We search for the share of B replaced by Al that brings the mean nearest-neighbour distance of BP (single layer) to 2.06 Å, with a tolerance of 0.02 Å. Each run uses PET-OMat-S+D3(BJ) in UPET 0.3.1. The calculations can be set up for the following settings and no others: 0, 25, 50, 75 and 100 %.

We start at 50 % and obtain 1.97 Å.

Since the value is too low and the direction is unknown, we try 25 %. This gives 1.92 Å.

The last two runs define a line that meets the target near 95 %. Running at 100 %, the nearest setting, gives 2.27 Å.

Since the runs at 50 % and 100 % bracket the target, we try 75 % in between and get 2.06 Å.

The result lies within the tolerance, and the target of 2.06 Å is met after four runs.